## Thickness of a film with (110) faces required for a given density of states near the Fermi level of FeNi (P4/mmm)

This search looks for the thickness of a film with (110) faces that gives FeNi (P4/mmm) a density of states near the Fermi level of 0.740 states/eV per atom, allowing 0.010 states/eV per atom. All runs are done in the unnamed plane-wave code with r2SCAN. The structures used here come from a prior relaxation with PBEsol. The available settings are restricted to 3.5, 7, 10.5 and 14 Å.

Run 1 is made at 14 Å. Result: 0.651 states/eV per atom. Because the starting setting lies at the edge of the range and its result is too low, the remaining settings all lie on one side. Of these, 7 Å is run next and yields 0.896 states/eV per atom.

The results at 7 Å and 14 Å bracket the target. The next run, at 10.5 Å, gives 0.741 states/eV per atom. That lies within the tolerance, so no further run is needed. Total: three runs.